Exercise: setting the minimum optical phonon frequency of ZrNbN2 (P-6m2) by changing the biaxial strain in the (0001) plane

We want to know at which biaxial strain in the (0001) plane the minimum optical phonon frequency of ZrNbN2 (P-6m2) comes to 152.8 cm⁻¹, allowing 2.0 cm⁻¹ either way. SevenNet-l3i5 calculations in SevenNet will tell us. The available runs cover -3, -1.5, 0, +1.5 and +3 %, and no other settings.

The first run, at +1.5 %, gives 141.8 cm⁻¹.

The result is too low, but a single run cannot tell us which way to move. A second run at 0 % gives 152.3 cm⁻¹.

This is within the tolerance, so the search ends here.